For Cs2InAgCl6 (Fm-3m), the task is to tune the share of Cl replaced by Br until the band gap is 0.567 eV to within 0.040 eV. The calculations were done with PBEsol in the unnamed plane-wave code. Keep in mind that runs are only possible at 0, 16.7, 50 and 100 %, so the answer has to be one of those settings.

First run: 100 %, giving 0.000 eV. Since the first run used an extreme setting and its value was too low, the search can only move one way from there. The next run, with 50 %, gave 0.308 eV. Still not there, though the change went the right way. The next run, at 16.7 %, gives 0.589 eV. That's within the tolerance, so the search is done.